Which of 11 crystals that contain cobalt has a mean nearest-neighbour distance of 2.4466 Å, within 0.0200 Å? We calculate the mean nearest-neighbour distance for one candidate at a time with MACE-MPA-0 in MACE.

The mean atomic mass is already known for each candidate:

\begin{tabular}{lrr}
\hline
candidate & structure & mean atomic mass (u) \\
\hline
CoNi5Pt2 & Immm & 92.82 \\
Fe3Co2Pd & P-3m1 & 65.30 \\
Co2Ir & P3m1 & 103.36 \\
Mg2Fe3Co3C2 & P-4m2 & 41.70 \\
Co3Pd2PtSi3 & Amm2 & 74.33 \\
Nb2Co3Ag & R-3m & 78.41 \\
In4CoAu & R-3m & 119.20 \\
ScCoO3 & R-3c & 30.38 \\
Nb2AlCo7Mo3 & R3m & 70.24 \\
Al3Co & R-3m & 34.97 \\
VCo4W3P4 & Pm & 80.17 \\
\hline
\end{tabular}

Among crystals that contain cobalt, a higher mean atomic mass mostly goes with a larger mean nearest-neighbour distance. Earlier results show this, and the search uses it.

First candidate: In4CoAu. Result: 2.6801 Å. The result is above the target. Next is CoNi5Pt2, whose mean atomic mass is lower, at 92.82 u. It gives 2.5835 Å. A straight line through the last two results puts the target at a mean atomic mass of about 55.43 u. Among those left, Fe3Co2Pd comes nearest (65.30 u). It gives 2.4627 Å. This is the crystal the search looked for.